We sought the thickness of a film with (11-20) faces at which the surface energy of Ag2PdSn (P3m1) reaches 0.84 J/m² within 0.01 J/m², using PBEsol calculations in VASP. Calculations are available only at the following settings: 4.6, 6.1, 7.7 and 9.2 Å.

The first run, at 7.7 Å, gives 0.80 J/m². The value falls short of the target. To establish the direction of change, a second calculation was performed at 9.2 Å, yielding 0.77 J/m².

The last step went in the wrong direction, so the next run was made on the other side, at 6.1 Å. It gives 0.84 J/m². With 0.84 J/m² at 6.1 Å, the target of 0.84 J/m² is reached after three runs.

The following table gathers the runs described above, arranged in the order in which they were made.

| thickness (Å) | surface energy (J/m²) |
|---|---|
| 7.7 | 0.80 |
| 9.2 | 0.77 |
| 6.1 | 0.84 |